Which of 12 films with (100) faces has an ionisation energy of 8.3 eV, within 0.1 eV? To answer this, we calculate the ionisation energy with PBEsol in VASP, one candidate at a time. These calculations start from structures that had been relaxed with PBE, not with the method used for the values themselves.

For each candidate, the band gap is known from earlier calculations:

| candidate | crystal structure | film | band gap (eV) |
|---|---|---|---|
| Zn4CdTe5(100) | I-4m2 | 4.4 Å | 2.07 |
| HfTiO4(100) | Pmn2_1 | 7.8 Å | 3.84 |
| BaZrS3(100) | Pnma | 10.8 Å | 0.95 |
| ZnSO4(100) | I-4 | 10.0 Å | 4.23 |
| SiGeO4(100) | Cmmm | 12.3 Å | 2.42 |
| LiP5(100) | Pna2_1 | 5.3 Å | 0.65 |
| Si4Ge(100) | C2/m | 16.9 Å, H-capped | 0.80 |
| BaSn2PbO6(100) | I-42m | 11.7 Å | 0.83 |
| In2SeS(100) | Pmn2_1 | 8.2 Å | 1.29 |
| Lu2Si3N4O3(100) | P-42_1m | 11.4 Å | 1.41 |
| Si2Ge3Sn(100) | I-4m2 | 8.2 Å, H-capped | 0.81 |
| Si3Ge2Sn(100) | Imm2 | 8.1 Å, H-capped | 0.80 |

The choice is guided by earlier results for films with (100) faces. In these, a larger band gap mostly comes with a higher ionisation energy.

1. Our first choice is SiGeO4(100), and its ionisation energy turns out to be 8.1 eV.
2. As the value falls short of the target, a crystal with a larger band gap is chosen next. This is HfTiO4(100), at 3.84 eV, and the result is 7.4 eV.
3. Here the result for HfTiO4(100) went the wrong way, against what the rule of thumb suggests. The band gap is therefore not all that counts. We continue with the search. As the value falls short of the target, a crystal with a larger band gap is chosen next. This is ZnSO4(100), at 4.23 eV, and the result is 8.3 eV.

That is close enough to 8.3 eV, and the search ends with this crystal.